The goal is a density of 5.098 g/cm³, with a tolerance of 0.100 g/cm³, among 12 crystals of space group R3m. We work through them one by one with PBE+D3 calculations in SIESTA 5.4.2.

Here's the mean atomic mass of each candidate, known before we start.

```
candidate   mean atomic mass (u)
NaLiICl                       48
Al5As3P2                      42
Al2AsP                        40
AlGa2InSb4                    96
Hg2TeSe                      152
NaAgBrCl                      62
Mg2PI                         52
Ga2In3AsP4                    68
CdSiN2                        42
MgSiN2                        20
Ga2TeSe                       87
Al3InAs2P2                    51
```

For crystals of space group R3m, the mean atomic mass and the density have mostly risen together in earlier results: a higher mean atomic mass, a higher density. That tells us where to look next.

The first candidate is Al5As3P2, which gives 3.140 g/cm³. We're under the target, so the next candidate should have a higher mean atomic mass. Ga2TeSe has 87 u, and it comes out at 5.056 g/cm³. That meets the target of 5.098 g/cm³ within the tolerance, so this crystal is the answer. The search took two runs.